Our goal here: a density of 4.460 g/cm³ for BeSe (zinc blende), within 0.004 g/cm³, by choosing the right strain along [111] under uniaxial stress. All runs are done with LDA in GPAW 26.7.0. You can pick from -1.5, -0.75, 0, +0.75 and +1.5 %, and no other settings are possible for the runs.

The first setting is 0 %, which gives 4.436 g/cm³. It helps to remember that stretching a crystal usually lowers its density. Our value is too low, so -0.75 % is the next setting on the right side, and it gives 4.458 g/cm³. The result lies within the tolerance, which completes the search.